Calculations with r2SCAN in VASP determine the effective electron mass of 9 crystals of three elements, one at a time, until one comes to 0.538 mₑ, within 0.020 mₑ. All calculations use crystal structures relaxed previously with PBEsol. The following values of band gap come from earlier calculations on the candidates.

```
candidate,structure,band gap (eV)
Cd5Te4Se,I-4,1.2
RbGaH4,I-4m2,4.3
CaIn2Se4,Aem2,1.9
La3ScO6,P3m1,3.8
In6AsP5,C222,1.0
Si2CO6,C222,6.6
Na2SnO3,Cmcm,2.5
ZnGeN2,R-3m,1.2
K6ZnS4,P6_3mc,2.5
```

Earlier results for crystals of three elements show that those with a larger band gap mostly have a larger effective electron mass. This trend guided the choice of candidates.

For CaIn2Se4, the first candidate, the effective electron mass comes out as 0.238 mₑ. This is too low, so a crystal with a larger band gap is next: Na2SnO3, at 2.5 eV. It gives 0.422 mₑ. The target lies above this value, so RbGaH4, at a larger band gap of 4.3 eV, is calculated next: 0.391 mₑ. Against expectation, RbGaH4 gives a value further from the target. The band gap is not the whole story, and further candidates follow. Since the value is below the target, Si2CO6 is chosen for its larger band gap of 6.6 eV. Its result is 0.535 mₑ. The search ends with this crystal, which meets the target of 0.538 mₑ after four runs.